Our task is to find, among 9 cadmium-doped crystals, a crystal with a change in volume per atom of 2.216 %, within 0.090 %. Each candidate is calculated in turn with r2SCAN, using the unnamed plane-wave code.

From earlier calculations we already know the distance to the site's neighbours of each candidate, as listed in the following table.

| candidate | crystal structure | defect | mean distance to neighbours (Å) |
|---|---|---|---|
| MgZn3Te4 | Pmm2 | Cd-doped, cell of 32 atoms | 2.8094 |
| In2Ni3S2 | R-3m | Cd-doped, cell of 28 atoms | 2.7859 |
| TiAl | P4/mmm | Cd-doped, cell of 32 atoms | 2.8886 |
| In3Pd2 | P-3m1 | Cd-doped, cell of 30 atoms | 2.7883 |
| Mg3Zn2O5 | I4/mmm | Cd-doped, cell of 50 atoms | 2.2462 |
| ZnGa2S4 | P-42m | Cd-doped, cell of 28 atoms | 2.5055 |
| PbTiO3 | P4mm | Cd-doped, cell of 40 atoms | 2.2134 |
| GaCuHg2Se4 | I-42m | Cd-doped, cell of 32 atoms | 2.6467 |
| TiSi | Pnma | Cd-doped, cell of 32 atoms | 2.6899 |

Our choice is guided by earlier results for cadmium-doped crystals, in which a larger distance to the site's neighbours mostly went along with a smaller change in volume per atom.

For the first candidate, Cd-doped PbTiO3, the change in volume per atom comes to 3.752 %. Since the result is too high, Cd-doped ZnGa2S4 comes next. Its distance to the site's neighbours of 2.5055 Å is larger. The calculation gives 2.244 %. This crystal thus meets the target of 2.216 % within the tolerance, and the search is complete after two runs.